A value of the biaxial strain in the (001) plane is sought for which Ti6AlNi (Pm-3) has a mean nearest-neighbour distance of 2.505 Å, within 0.001 Å. The mean nearest-neighbour distance is calculated with r2SCAN+rVV10 using the unnamed code. The available settings are restricted to -1, -0.5, 0, +0.5 and +1 %.

The initial run is carried out at 0 % and gives 2.502 Å.

The current value being too low, the next setting is taken on the side indicated by the fact that stretching a crystal usually moves its atoms apart. At +0.5 %, 2.505 Å is found.

Agreement with the target within the tolerance is reached, and the search is closed, two runs having been made.